Search over share of Ni replaced by Co for MnNi6Pt (Fm-3m): the net spin moment per atom should come to 1.393 μB within 0.030 μB. Calculations: PBE, SIESTA. Structures were relaxed beforehand with PBEsol. The available settings are 0, 33.3, 66.7, 83.3 and 100 %, and no runs can be made at other values.

First run at 100 %: 1.583 μB. With the first run at one end of the range and its value too high, there is only one direction left to search. 83.3 % comes next and yields 1.494 μB. From a linear estimate, the target lies at about 64 %. Running the nearest setting, 66.7 %: 1.403 μB. This is within the tolerance, so the search ends.